Among 11 crystals that contain tungsten, one with a density of states near the Fermi level of 0.64 states/eV per atom within 0.02 states/eV per atom is sought. LDA (VWN) calculations in FLEUR MaX-R8.1 treat one candidate at a time. Structures used here come from an earlier relaxation with r2SCAN. Candidates listed with their known mean atomic mass:

```
candidate  structure  mean atomic mass (u)
Hf2TaWC4        C2/m                  96.2
TaNbW2          Pmmm                 160.4
W2MoSi6         Fmmm                  70.2
NbW            Fd-3m                 138.4
NbWMo2         F-43m                 117.2
VWSiC           Pmm2                  68.7
NbWSiC          Pmm2                  79.2
Hf2VWC4         C2/m                  80.0
Zr2W3N5        P-6m2                  80.4
TaW2Mo          Pmmm                 161.1
Ta3AgPtW3       Pmmm                 174.7
```

Earlier results for crystals that contain tungsten show that those with a higher mean atomic mass mostly have a higher density of states near the Fermi level. This trend guides the choice of candidates, and it applies only to crystals that contain tungsten.

The search begins with W2MoSi6, whose density of states near the Fermi level comes out at 0.08 states/eV per atom. The next candidate, Ta3AgPtW3, has a higher mean atomic mass of 174.7 u and gives 0.86 states/eV per atom. The last two results, joined by a straight line, point to a mean atomic mass of about 145.2 u. Of the remaining crystals, NbW (138.4 u) is nearest, with 0.63 states/eV per atom. The search stops here, since this crystal meets the target. Total: three runs.